Question: at which strain along [0001] under uniaxial stress does the minimum direct gap of Zn2TeS (R3m) reach 0.195 eV, within 0.006 eV? Calculations with PBE in FLEUR MaX-R8.1 are used to answer it. Runs are available only at 0, +0.75, +1.5 and +2.25 %.

Run 1 was made at 0 % and gave 0.316 eV.
Too high at the extreme setting means every candidate left lies on one side of it. The next run uses +1.5 % and returns 0.239 eV.
Drawing a straight line through the last two results puts the target near +2.36 %. At +2.25 %, the nearest setting available, the result is 0.197 eV.
The result meets the target (0.195 eV) within tolerance. Search complete.